# Effective hole mass across crystals of space group P3m1: a targeted search

With GLLB-SC in GPAW, 14 crystals of space group P3m1 are calculated one at a time until an effective hole mass within 0.020 mₑ of 0.139 mₑ is found. The structures used here come from an earlier relaxation carried out with PBE. The candidates and their band gap, as obtained in earlier calculations, are set out below.

```
candidate   band gap (eV)
ZrSnC2                1.9
Zn3HgS4               1.8
Zn5CdS6               2.8
Zn2Be2SeS3            3.4
Al2GaP3               2.7
SiGePb2C4             0.5
Be3HgS4               2.0
Zn6Te2Se3S            0.8
GaInN2                0.9
ScAl4BN6              4.5
AlIn2P3               2.1
MgZn2CdS4             3.0
Ge3TeSeS              0.8
MgZn3Se4              2.4
```

Within crystals of space group P3m1, the band gap and the effective hole mass have so far tended to rise together, those with a larger band gap mostly having a larger effective hole mass. This informs the selection. The calculation of Zn3HgS4, as first candidate, yields 0.529 mₑ. The result exceeds the target. The next candidate therefore has a smaller band gap: Zn6Te2Se3S (0.8 eV), which gives 0.267 mₑ. Too high. Moving to a smaller band gap, the search takes SiGePb2C4, whose band gap is 0.5 eV, and obtains 0.139 mₑ. The result matches the target of 0.139 mₑ, so this crystal is the one looked for, found after three runs.